This entry determines the strain along [100] under uniaxial stress at which NiPtSiGe (P2_1/m) attains a volume per atom of 14.673 Å³, within a tolerance of 0.006 Å³. The calculations use PBE and were run in VASP. Only the settings 0, +1, +2 and +3 % are accessible to calculation.

Starting at 0 %, one obtains 14.637 Å³. The next run uses +2 % and gives 14.713 Å³. This setting was chosen because the value so far was too low, and stretching a crystal usually gives it more volume. Drawing a straight line through the two most recent results, one expects the target at roughly +0.9 %. At +1 %, the nearest setting to this, the value is 14.671 Å³. The result is thus close enough to the target, and the search is complete after three runs.